We search for the pressure at which the maximum zone-centre phonon frequency without LO shift of KNaAl2Ge2 (P4mm) reaches 353.8 cm⁻¹ within 2.0 cm⁻¹, using PBEsol calculations in GPAW. The available settings are limited to 0, 2, 4, 6 and 8 GPa.

The search begins at 0 GPa, which gives 321.2 cm⁻¹. Because the first run already sits at the end of the available range and its result is too low, the search continues on the one remaining side with 4 GPa, which yields 345.1 cm⁻¹.

From a straight line through the two most recent runs, the target lies at roughly 5.5 GPa. At 6 GPa, the closest available setting, we find 354.9 cm⁻¹. This lies within the tolerance of the target, and the search ends here.